**Adjusting biaxial strain in its plane to bring Zr2SeS3 (single layer) to a target band gap**

I want the biaxial strain in its plane at which Zr2SeS3 (single layer) has a band gap of 0.951 eV, to within 0.002 eV. The runs are PBEsol calculations in Quantum ESPRESSO. I can only run the calculations at -0.8, 0, +0.8 and +1.6 %.

Starting point: 0 %, giving 0.902 eV. Too low. With a single run I cannot tell the direction, so I make a second run at +1.6 %, which gives 0.956 eV.

With the target between the values at 0 % and +1.6 %, I pick +0.8 % between them. It gives 0.950 eV. The result matches the target of 0.951 eV closely enough, so I end the search.